**The Debye temperature of crystals that contain silicon: a search for a target value**

The task is to find, among 10 crystals that contain silicon, one whose Debye temperature equals 355.23 K within 10.00 K. Calculations with PET-OMat-S in UPET are done one candidate at a time. Each candidate is listed with its mean atomic mass, which is known beforehand.

```json
[
  {"candidate": "ZrSiGe2", "structure": "Amm2", "mean atomic mass (u)": 66.14},
  {"candidate": "Si9Sn", "structure": "Imm2", "mean atomic mass (u)": 37.15},
  {"candidate": "PdPt5SiGe2", "structure": "Amm2", "mean atomic mass (u)": 139.46},
  {"candidate": "Ni2Ir2SiGe", "structure": "P4mm", "mean atomic mass (u)": 100.42},
  {"candidate": "Ni2PtIrSi4", "structure": "Pm", "mean atomic mass (u)": 77.13},
  {"candidate": "Ni3Cu3Si2", "structure": "Pmm2", "mean atomic mass (u)": 52.86},
  {"candidate": "SiGe5N8", "structure": "I-4", "mean atomic mass (u)": 35.95},
  {"candidate": "Mg2SiSnN4", "structure": "Pc", "mean atomic mass (u)": 31.43},
  {"candidate": "Ta3NbSi4", "structure": "Pmmm", "mean atomic mass (u)": 93.51},
  {"candidate": "TiNiSi", "structure": "P-62m", "mean atomic mass (u)": 44.88}
]
```

For crystals that contain silicon, earlier results indicate that the mean atomic mass and the Debye temperature tend to move in opposite directions. This informs which candidate to try.

We begin with ZrSiGe2. The result is 326.57 K. This is too low. The next candidate should have a lower mean atomic mass. We take TiNiSi, with a mean atomic mass of 44.88 u. It gives 551.34 K. Drawing a straight line through the last two points, we expect the target at a mean atomic mass of roughly 63.43 u. We take Ni3Cu3Si2 (52.86 u), the nearest remaining. The result is 391.14 K. The search ends here without a match. The results so far, together with the rule that guided the search, place the wanted crystal at a mean atomic mass between 52.86 u and 66.14 u. None of the untried candidates lies in that range. The closest result was that of ZrSiGe2, at 326.57 K.